At what biaxial strain in the (001) plane does the density of Co2SiGe (P2_1) come to 8.084 g/cm³, within 0.009 g/cm³? To answer this, we carried out PBEsol calculations with VASP. Runs could be performed only at -1, -0.5, 0, +0.5 and +1 %.

At +1 %, the first calculation yields 7.988 g/cm³.

At this point the value is too low. It is known that stretching a crystal usually lowers its density. Following this, we chose +0.5 %, which gives 8.034 g/cm³.

A straight line through the last two runs reaches the target at about -0.04 %. The nearest available setting is 0 %, which gives 8.080 g/cm³.

With this, the target of 8.084 g/cm³ is met within the tolerance, and the search is finished after three runs.